# Which of the crystals that contain copper has the wanted maximum zone-centre phonon frequency without LO shift?

Here the question is which of 8 crystals that contain copper reaches a maximum zone-centre phonon frequency without LO shift of 232.19 cm⁻¹, within 10.00 cm⁻¹. The candidates are calculated with HSE06 in the unnamed code, one at a time. For each candidate we already know the mean atomic mass, as the following table shows.

```
candidate  structure  mean atomic mass (u)
CuAg         WC type                 85.71
GaCuO2          R-3m                 41.32
NiCu4Sn           C2                 71.93
Cu3P       ReO3 type                 55.40
CdCu2SiS4     Pmn2_1                 49.48
InCuSe2         R-3m                 84.08
La2CuPd       P4/mmm                111.95
Al5Cu           C2/m                 33.08
```

The choice is guided by earlier results for crystals that contain copper. In these, a higher mean atomic mass mostly comes with a lower maximum zone-centre phonon frequency without LO shift. The search starts with La2CuPd, which gives 116.90 cm⁻¹. As the value falls short of the target, a crystal with a lower mean atomic mass is chosen next. This is CuAg, at 85.71 u, and the result is 183.74 cm⁻¹. A straight line through the last two results puts the target at a mean atomic mass of about 66.69 u. Of the remaining candidates, NiCu4Sn comes nearest, with 71.93 u, and gives 236.42 cm⁻¹. That is close enough to 232.19 cm⁻¹, and the search ends with this crystal.